For PbSe (rock salt), the volume per atom is varied until the calculated pressure equals 8.5 GPa within 0.4 GPa. All runs use RPBE in VASP. Calculations are available only at the following settings: 26.951, 27.524, 28.097, 29.126, 29.129, 29.244, 30.392 and 31.191 Å³.

The first run, at 31.191 Å³, gives 0.0 GPa.

The value so far is too low. Since a smaller volume means a higher pressure, the next run uses 29.244 Å³, which gives 3.1 GPa.

Drawing a straight line through the two most recent results gives an estimate of about 25.852 Å³. At 26.951 Å³, the nearest setting available, the value is 8.3 GPa.

The result is close enough to the target, and the search stops after three runs.

The runs described above are listed below in the order in which they were made.

| volume per atom (Å³) | pressure (GPa) |
|---|---|
| 31.191 | 0.0 |
| 29.244 | 3.1 |
| 26.951 | 8.3 |